Finding the thickness of a film with (100) faces at which WO2 (rutile) reaches a target work function

To locate the thickness of a film with (100) faces at which WO2 (rutile) attains a work function of 6.33 eV within 0.02 eV, we performed LDA calculations in GPAW at several settings. Within the present set of calculations, the setting can take only the values 4.9, 7.4, 9.9 and 12.3 Å, and values in between are not accessible.

Starting at 4.9 Å, we obtain 6.55 eV. The extreme setting used in the first run produced a value that was too high, which leaves only one side of the range open. The run with 7.4 Å follows and gives 6.33 eV. The target of 6.33 eV is thus met within the tolerance, which concludes the search.